Among 14 films with (100) faces, one with an ionisation energy of 10.956 eV within 0.200 eV is sought. Candidates are calculated one after the other with HSE06@PBE using GPAW. The crystal structures used in these calculations had previously been relaxed with PBE.

Earlier calculations provide the band gap for every candidate. These values are collected below.

```
candidate        crystal structure                     film  band gap (eV)
AlGaO3(100)                      –  12 Å, Al at the surface            4.7
YTaO4(100)                    P2_1                   10.3 Å            4.9
AlGa4P5(100)                  Imm2                    3.9 Å            2.7
BaS2(100)                     Cmmm                    8.6 Å            1.9
SiO2(100)                 P4_12_12                   10.2 Å            4.1
Si2SnC3(100)                  Imm2                    9.7 Å            1.0
Ga4InP5(100)                  Imm2                    5.9 Å            1.2
Mg3ZnO4(100)                I4/mmm                    4.3 Å            3.9
Al3AsP2(100)                Pmn2_1                    3.9 Å            2.9
MgZnF4(100)                P-42_1m                    7.1 Å            6.9
Al4GaAs2P3(100)               Imm2                    4.0 Å            2.8
AlGa2Sb2As(100)               Imm2                    6.4 Å            0.6
InHO2(100)                  Pmn2_1                   10.0 Å            3.0
MgTaNbO6(100)               P4_2nm                    9.5 Å            4.8
```

In selecting candidates, use is made of the observation, based on earlier results for films with (100) faces, that a larger band gap is mostly associated with a higher ionisation energy.

The search begins with AlGa4P5(100), for which the calculation gives 6.177 eV. This value is too low, so a crystal with a larger band gap is considered next: MgZnF4(100), whose band gap is 6.9 eV. It gives 10.841 eV. As this value is within the tolerance of the target, the search is concluded, and this crystal is the one sought.